Among 14 crystals that contain silicon, we look for a minimum direct gap of 1.697 eV, allowing a tolerance of 0.200 eV. The minimum direct gap is computed with LDA in GPAW, one candidate at a time. The calculations start from structures that had been relaxed with r2SCAN. As a guide, the known values of the mean atomic mass are listed below for each candidate.

| candidate | structure | mean atomic mass (u) |
|---|---|---|
| HfSi3S8 | C2/m | 43.27 |
| K2SiF6 | Fm-3m | 24.47 |
| SiGePbO6 | P2 | 44.88 |
| Hg2SiH2O5 | Imm2 | 51.13 |
| Zr3SiO8 | Amm2 | 35.81 |
| Sc2Si2O7 | C2/m | 23.46 |
| Al2SiO5 | P-1 | 20.26 |
| ZrSi3Ge2N8 | C2 | 30.91 |
| Si2GeSnO8 | C2 | 31.29 |
| Si7Sn | P-4m2 | 39.41 |
| SiGeO4 | P6_3mc | 27.45 |
| SiS2 | C222_1 | 30.74 |
| Ti3Si5C8 | P-4 | 23.76 |
| HfSi2GeO8 | P3m1 | 36.27 |

The choice of the next candidate follows a tendency seen in earlier results for crystals that contain silicon, where a higher mean atomic mass mostly goes with a smaller minimum direct gap. A first calculation for Si2GeSnO8 yields 3.336 eV. This is too high, so a crystal with a higher mean atomic mass comes next: HfSi2GeO8, whose mean atomic mass is 36.27 u. It gives 4.133 eV. The result for HfSi2GeO8 moved away from the target, against the rule of thumb, so the mean atomic mass is not all that counts. The search continues. With the result above the target, we continue with SiGePbO6, whose mean atomic mass is higher at 44.88 u. It gives 1.690 eV. This crystal matches the target of 1.697 eV within the tolerance and is the one that was looked for.